# Searching crystals that contain tungsten for a target mean nearest-neighbour distance

The target is a mean nearest-neighbour distance of 2.05 Å, within 0.03 Å, and the candidates are 11 crystals that contain tungsten. Calculations with r2SCAN+rVV10 in the unnamed plane-wave code are run for one candidate after another. For all candidates, the mean atomic mass is available before the search begins. The values are as follows.

```json
[
  {"candidate": "WSiC2", "structure": "P3m1", "mean atomic mass (u)": 59},
  {"candidate": "HfWTe2Se2", "structure": "P3m1", "mean atomic mass (u)": 129},
  {"candidate": "W2S3O3", "structure": "C2/m", "mean atomic mass (u)": 64},
  {"candidate": "Li2TiWO6", "structure": "P4/m", "mean atomic mass (u)": 34},
  {"candidate": "WO2", "structure": "R3m", "mean atomic mass (u)": 72},
  {"candidate": "MnWO4", "structure": "P2/c", "mean atomic mass (u)": 50},
  {"candidate": "W3Te5S", "structure": "Cm", "mean atomic mass (u)": 136},
  {"candidate": "AlRh2W", "structure": "P4/mmm", "mean atomic mass (u)": 104},
  {"candidate": "Cu8W", "structure": "I4/mmm", "mean atomic mass (u)": 77},
  {"candidate": "WO2", "structure": "P6_3/mmc", "mean atomic mass (u)": 72},
  {"candidate": "Ti2VWO8", "structure": "Cmmm", "mean atomic mass (u)": 38}
]
```

Previous results for crystals that contain tungsten point to a common trend, in which candidates with a higher mean atomic mass mostly have a larger mean nearest-neighbour distance. This trend is used to pick the next candidate.

Starting with AlRh2W, the calculated mean nearest-neighbour distance is 2.60 Å.

To bring the value down, the next candidate should have a lower mean atomic mass. The choice is MnWO4, at 50 u, which gives 1.88 Å.

The last two results, joined by a straight line, meet the target at a mean atomic mass of about 63 u. Of the remaining crystals, W2S3O3 (64 u) is closest. It gives 2.00 Å.

To bring the value up, the next candidate should have a higher mean atomic mass. The choice is WO2 (R3m), at 72 u, which gives 2.03 Å.

That meets the target of 2.05 Å within the tolerance, and the search stops after four runs.